## Locating the strain along the line at right angles to a shortest lattice vector under uniaxial stress at which In8Te2Se5S (single layer) attains a given ionisation energy

The strain along the line at right angles to a shortest lattice vector under uniaxial stress at which the ionisation energy of In8Te2Se5S (single layer) attains 6.275 eV, within 0.007 eV, was located by means of HSE06@PBE calculations in GPAW. The structures were not relaxed in this step but had already been optimised with PBEsol. Runs are available at -3, -1.5, 0, +1.5 and +3 % and at no other settings.

At 0 %, the initial run gave a value of 6.209 eV. The result lies below the target. To establish the trend, a second point was calculated at +1.5 %, giving 6.173 eV.

A linear estimate based on the last two runs places the target near −2.8 %. We therefore calculated at −3 %, the closest available setting, and obtained 6.279 eV. This meets the target: at −3 %, the value is 6.279 eV, reached after three runs.